At which share of Hf replaced by Zr does the lattice parameter c of HfInN2 (P4/nmm) reach 9.5361 Å, within 0.0020 Å? Calculations with PET-MAD-S 1.6 in UPET 0.3.1 should answer this. Only a fixed set of settings can be run here: 0, 25, 50, 75 and 100 %.

We start at 100 % and get 9.5426 Å. We started at the end of the range, and the result came out too high. That leaves settings on one side only. Next is 50 %, which gives 9.5244 Å. Going by a straight line through the last two results, the target should be near 82 %. At 75 %, the nearest setting, we get 9.5355 Å. Close enough to the target of 9.5361 Å. The search ends after three runs.

All runs described above, in the order they were made:

| share replaced (%) | c (Å) |
|---|---|
| 100 | 9.5426 |
| 50 | 9.5244 |
| 75 | 9.5355 |